# A target volume per atom among crystals that contain zinc

Using MACE at the MACE-MPA-0 level, we looked for a crystal among 12 crystals that contain zinc whose volume per atom is 29.7 Å³, within 0.7 Å³, one calculation at a time.

The candidates with their known mean atomic mass:

| candidate | structure | mean atomic mass (u) |
|---|---|---|
| ZnCd2O3 | P-3m1 | 56.4 |
| Zn2GaAgS4 | Aem2 | 54.6 |
| Zn6Te5Se | C2 | 92.4 |
| MgZnO2 | Pmmn | 30.4 |
| EuZnTe2 | R-3m | 118.1 |
| ZnPd | P4/mmm | 85.9 |
| ZnCu2GeSe2S2 | C2 | 60.9 |
| Zn5CdSeS5 | P3m1 | 56.5 |
| ZnCd2Se2S | Cm | 80.0 |
| ZnTeO4 | P2/c | 42.8 |
| LiZnP | half-Heusler | 34.4 |
| Mn3Zn2Al | P4/mmm | 53.8 |

Going by earlier results for crystals that contain zinc, candidates with a higher mean atomic mass should mostly have a larger volume per atom, so the choice is made on that basis. For Zn2GaAgS4, the first candidate, the volume per atom is 21.3 Å³. Since the value falls short, we chose ZnCd2Se2S, with a higher mean atomic mass of 80.0 u, and obtained 26.6 Å³. From the last two runs, a linear estimate points to a mean atomic mass of about 94.9 u. Zn6Te5Se, with 92.4 u, is closest among the rest and yields 28.7 Å³. The result is below the target, so we moved to EuZnTe2, whose mean atomic mass is higher at 118.1 u. It gives 29.8 Å³. This is the crystal sought, so the search ends here.